For GeTe (sheet), we look for the share of Ge replaced by Sb that gives a distance to the site's neighbours of 2.9334 Å (within 0.0060 Å). Calculations with PET-OMat-S in UPET will tell us. Keep in mind that we cannot pick any setting we like. Runs exist for 0, 5.56, 12.5 and 25 % and nothing else.

Run one, at 25 %, gives 3.0314 Å. The first run sat at the edge of the available settings. Its result was too high, so every remaining candidate lies on one side. We try 5.56 % and get 2.9196 Å. The target lies between the results at 5.56 % and 25 %. So we try 12.5 %, which lies between them. It gives 2.9351 Å. That is within the tolerance, so the search ends. If we interpolate between runs, the exact value of 2.9334 Å falls at about 11.74 %.